The target is a volume per atom of 21.53 Å³ for SiGe4 (C2/m), with a tolerance of 0.05 Å³, and the setting to be varied is the biaxial strain in the (100) plane. The calculations are done with Tersoff in LAMMPS 22 Jul 2025. For this question, the available settings are -1.6, -0.8, 0, +0.8 and +1.6 %. Runs at any setting in between cannot be made.

The first calculation, at 0 %, gives 22.07 Å³.

Stretching a crystal usually gives it more volume, as is known from physics. With the current value too high, this fixes the side on which the next setting lies, and -1.6 % was therefore run. Its result was 21.55 Å³.

This result lies close enough to the target, so no further runs are needed.